**Finding a chosen elastic constant C33 among crystals of space group P3m1**

Which of these 12 crystals of space group P3m1 has an elastic constant C33 of 68 GPa, within 10 GPa? The elastic constant C33 is calculated with MACE-MPA-0 in MACE, one candidate at a time. The mean nearest-neighbour distance of each candidate comes from earlier calculations and is collected in the following table.

| candidate | mean nearest-neighbour distance (Å) |
|---|---|
| TiCr3Mo4N8 | 2.107 |
| TaW5N6 | 1.994 |
| GaIn2Sb3 | 2.776 |
| Al2Ga2PN3 | 1.994 |
| Hf2NbSiC4 | 2.052 |
| Co3Cu2Ru | 2.510 |
| Ta4PtSnC4 | 2.137 |
| LaAlAsP | 2.553 |
| Al2Ga3InN6 | 1.947 |
| Mg2SeS | 2.504 |
| FeNi2Ir3Si3 | 2.350 |
| B3SbAsP | 2.057 |

For crystals of space group P3m1, earlier results point to a simple pattern: the mean nearest-neighbour distance and the elastic constant C33 tend to move in opposite directions. A larger mean nearest-neighbour distance mostly means a lower elastic constant C33, and the choice follows from that. The first candidate is Al2Ga3InN6, and its elastic constant C33 comes out as 355 GPa. To bring the value down, a crystal with a larger mean nearest-neighbour distance is needed. Mg2SeS, with a mean nearest-neighbour distance of 2.504 Å, gives 69 GPa. This crystal is within the tolerance, and the search is complete.